Target substitution energy among point defects in crystals that contain aluminium

Which of 13 point defects in crystals that contain aluminium has a substitution energy of 0.816 eV, to within 0.200 eV? Calculations with PBEsol in Quantum ESPRESSO, one candidate at a time, answer this. The table below lists the change in volume per atom for each candidate, taken from earlier calculations.

```
candidate   crystal structure                      defect  change in volume (%)
Al3Cu2                  P-3m1  Pt-doped, cell of 30 atoms                  0.82
Li2AlGaO4                C2/m  Si-doped, cell of 32 atoms                  1.02
MgAlInO4                  R3m  Sn-doped, cell of 28 atoms                  4.83
TiAl2Mo3C2               P3m1   P-doped, cell of 32 atoms                  2.77
Sc3AlN4                  Cmmm   C-doped, cell of 32 atoms                  0.71
AlInO3               P6_3/mmc   F-doped, cell of 30 atoms                  2.09
Li2AlAg                 F-43m  Pb-doped, cell of 32 atoms                  2.63
ZrAl3                  I4/mmm  Sc-doped, cell of 32 atoms                  0.05
Sc2AlInN4                Pmm2  Cd-doped, cell of 32 atoms                  2.45
Sc4AlN5                  R-3m  Si-doped, cell of 40 atoms                  3.22
Al3Ga3PN5                P3m1  Pb-doped, cell of 36 atoms                  3.76
Nb3Al                   Pm-3n  Mo-doped, cell of 32 atoms                 -0.53
AlRu2Mo               Heusler   W-doped, cell of 32 atoms                  0.10
```

Previous results for point defects in crystals that contain aluminium point to a trend: a larger change in volume per atom mostly comes with a higher substitution energy. The search follows this trend.

The search begins with Si-doped Sc4AlN5, giving 7.383 eV.

Since the value is too high, a crystal with a smaller change in volume per atom comes next. That is Mo-doped Nb3Al, at -0.53 %, and it yields -0.031 eV.

From a straight line through the last two results, the change in volume per atom we want is about -0.10 %. The nearest remaining candidate is Sc-doped ZrAl3 (0.05 %), giving 0.200 eV.

The last two results, taken on a straight line, reach the target at a change in volume per atom of approximately 1.60 %. The candidate closest to this value is F-doped AlInO3 (2.09 %), for which the result is 0.882 eV.

This is the crystal in question, found after four runs.